Band gap among crystals of space group P2_1/m

The aim is to find, among 11 crystals of space group P2_1/m, one with a band gap of 4.0 eV within 0.1 eV. Candidates are calculated one after the other with rev-vdW-DF2 in VASP. Values of the mean nearest-neighbour distance for all candidates were available from earlier calculations and are collected below.

```
candidate	mean nearest-neighbour distance (Å)
ScHO2	1.5413
SnPb2O3	2.2649
ReMoSe4	2.5261
SbAsO4	1.7736
Sn2PbO3	2.1983
ZrTe2S	2.7272
TiTe3	2.8289
Hg2SeS	2.4453
WMoSe3S	2.4759
MnRuP2	2.2921
PbSeO3	1.8921
```

Among crystals of space group P2_1/m, a larger mean nearest-neighbour distance has mostly gone with a smaller band gap in earlier results, and the search uses this as a guide.

The first candidate is ReMoSe4, with a band gap of 0.0 eV. The value is too low, so we turn to ScHO2, whose mean nearest-neighbour distance is smaller at 1.5413 Å. Its result is 4.0 eV. This crystal meets the target of 4.0 eV within the tolerance, and the search stops.